This page records a search among 11 sheets that contain sulfur for a density of states near the Fermi level of 0.25 states/eV per atom (tolerance 0.01 states/eV per atom). Each candidate was calculated individually with LDA as implemented in CP2K 2026.2.

The mean nearest-neighbour distance of each candidate is known from earlier calculations and is listed in the table below.

| candidate | form | mean nearest-neighbour distance (Å) |
|---|---|---|
| VSnS4 | single layer | 2.3784 |
| ZrMoS4 | 2 layers | 2.4255 |
| CdSiS3 | single layer | 2.3973 |
| Cr3S4 | single layer | 2.3268 |
| TiSeS | 2 layers | 2.4217 |
| TiMoS4 | 2 layers | 2.3798 |
| FeS | single layer | 2.1308 |
| SiSnTe2S2 | 2 layers | 2.4901 |
| MoSO | 2 layers | 2.2281 |
| Ga2TeSeS | single layer | 2.5178 |
| TiSnSe2S2 | single layer | 2.4910 |

Among sheets that contain sulfur, a larger mean nearest-neighbour distance has in earlier results mostly gone together with a lower density of states near the Fermi level, and the search makes use of this.

For VSnS4, the first candidate, the calculated density of states near the Fermi level is 0.44 states/eV per atom. As the result exceeds the target, the search moves to a larger mean nearest-neighbour distance. The next candidate, Ga2TeSeS (2.5178 Å), yields 0.26 states/eV per atom. Since the value is within the tolerance, this crystal is identified as the one sought, and no further candidates need to be examined.